Among 12 crystals that contain tellurium, one with a density of 7.905 g/cm³ (tolerance 0.200 g/cm³) is sought. Candidates are calculated one by one using LDA in CP2K.

The known mean atomic mass of each candidate is listed below.

```
candidate       structure  mean atomic mass (u)
ScBiTe3               R3m                   127
MgTe          zinc blende                    76
As8Te9               R-3m                   103
ScTe            rock salt                    86
Al2TeSe              P3m1                    65
Bi2SbTe3             P3m1                   154
Ge2Sb2Te5            P3m1                   114
Sc2InBiTe6             Pm                   118
BiSbTeSe2             R3m                   123
SnPb2TeS2            C2/m                   121
ZnPbTe2              R-3m                   132
Sc2Sb2Te3Se3           Pm                    95
```

Among crystals that contain tellurium, a higher mean atomic mass has mostly gone with a higher density in earlier results, and the search uses this to choose the next candidate. Starting with SnPb2TeS2, the calculated density is 7.572 g/cm³. Too low. Moving to a higher mean atomic mass, ScBiTe3 (127 u) is calculated and yields 6.943 g/cm³. ScBiTe3 deviates from the expected trend: its value moved away from the target. Mean atomic mass alone does not determine the outcome. Continuing. Since the result is below target, Bi2SbTe3 is chosen for its higher mean atomic mass of 154 u. It gives 7.880 g/cm³. The search ends here with this crystal. Total: three runs.